### Selecting crystals that contain potassium by formation energy

The formation energy of 12 crystals that contain potassium is calculated one by one with PBE in CP2K until one comes to -3.25 eV/atom within 0.08 eV/atom. The table lists the volume per atom of every candidate, taken from earlier calculations.

<table>
<tr><th>candidate</th><th>volume per atom (Å³)</th></tr>
<tr><td>RbK2ScCl6 (Fm-3m)</td><td>34.735</td></tr>
<tr><td>KHf2BiO6 (Fm-3m)</td><td>13.898</td></tr>
<tr><td>KYPt2Bi2 (Pmm2)</td><td>26.311</td></tr>
<tr><td>KBiO3 (cubic perovskite)</td><td>16.120</td></tr>
<tr><td>KLaZrHfO6 (I-4)</td><td>13.907</td></tr>
<tr><td>K5Br2Cl3 (C2/m)</td><td>34.844</td></tr>
<tr><td>K2NbAgS4 (Fddd)</td><td>29.123</td></tr>
<tr><td>RbKLa2Te4 (C2/m)</td><td>40.988</td></tr>
<tr><td>K2ZrWO6 (P4/mmm)</td><td>13.523</td></tr>
<tr><td>CsKICl (R3m)</td><td>45.467</td></tr>
<tr><td>KYS2 (R-3m)</td><td>26.082</td></tr>
<tr><td>K2MgZnF6 (Fm-3m)</td><td>13.898</td></tr>
</table>

Earlier results for crystals that contain potassium show that those with a larger volume per atom mostly have a higher formation energy. This trend guides the choice of candidates, and it applies only to crystals that contain potassium. The first candidate is RbKLa2Te4, with a formation energy of -1.50 eV/atom. Above target, so a smaller volume per atom is needed. KLaZrHfO6, at 13.907 Å³, gives -3.23 eV/atom. This matches the target of -3.25 eV/atom within the tolerance, so the crystal is the one looked for.